From 10 films with (100) faces that contain fluorine, find one with a surface energy of 0.716 J/m², to within 0.010 J/m². Candidates are calculated singly with PET-OMat-S in UPET. The mean nearest-neighbour distance of each candidate is known from earlier calculations:

```
candidate	crystal structure	film	mean nearest-neighbour distance (Å)
LiFeF4(100)	Cmmm	9.7 Å	1.89
MgFeF4(100)	Cmmm	6.7 Å	2.01
MnCoF4(100)	Cmmm	6.7 Å	2.03
AlFeF5(100)	Immm	5.4 Å	1.83
SrBrF(100)	P4/nmm	8.3 Å	2.67
SrAgSF(100)	P4/nmm	8.1 Å	2.47
SrZnPF(100)	P4/nmm	6.1 Å	2.39
YOF(100)	P4/nmm	3.8 Å	2.15
Li2CrF6(100)	P4_2/mnm	6.9 Å	1.83
BaCdSbF(100)	P4/nmm	9.1 Å	2.73
```

Guide for the choice: in earlier results for films with (100) faces that contain fluorine, the surface energy is mostly lower where the mean nearest-neighbour distance is larger.

For SrAgSF(100), the first candidate, the calculation gives 0.638 J/m².

Since the value is too low, the search moves to a smaller mean nearest-neighbour distance. The choice is YOF(100) (2.15 Å), which gives 0.795 J/m².

By a linear estimate from the last two results, the target lies at a mean nearest-neighbour distance near 2.31 Å. Closest among the rest is SrZnPF(100), at 2.39 Å, which gives 0.719 J/m².

This is the crystal that was looked for, so the search ends here.